### Matching a required Young's modulus within crystals of two elements

Among 13 crystals of two elements, I looked for one with a Young's modulus of 40.8 GPa to within 4.0 GPa, running rVV10 in VASP 6.6.1 on one candidate after the other. For each candidate, the mean nearest-neighbour distance from earlier calculations is as follows.

| candidate | mean nearest-neighbour distance (Å) |
|---|---|
| PtSe2 (CdI2 type) | 2.5776 |
| ThN (rock salt) | 2.6124 |
| MoS2 (P6_3/mmc) | 2.4362 |
| CdCl2 (R-3m) | 2.6827 |
| WSe3 (Cmcm) | 2.4220 |
| SnCl2 (CdI2 type) | 2.8980 |
| CdI2 (CdI2 type) | 3.0511 |
| WSe2 (P6_3/mmc) | 2.5798 |
| BP (P6_3/mmc) | 1.8573 |
| MoSe2 (R3m) | 2.5740 |
| GeSe (Pnma) | 2.6257 |
| VCl2 (C2/m) | 2.4840 |
| CdI2 (R-3m) | 3.0510 |

Earlier results for crystals of two elements show that those with a larger mean nearest-neighbour distance mostly have a lower Young's modulus. That guides the choice of the next candidate.

The first candidate is WSe2, with a Young's modulus of 82.4 GPa.

The result is above the target, so I moved to a crystal with a larger mean nearest-neighbour distance, namely SnCl2 at 2.8980 Å. It gives 21.9 GPa.

A straight line through the last two results puts the target at a mean nearest-neighbour distance of about 2.7986 Å. Of the remaining candidates, CdCl2 comes closest with 2.6827 Å, and it gives 29.8 GPa.

Too low. The next candidate is GeSe, whose mean nearest-neighbour distance is smaller at 2.6257 Å, and it gives 39.9 GPa.

The value is acceptably close to 40.8 GPa, which makes this crystal the answer.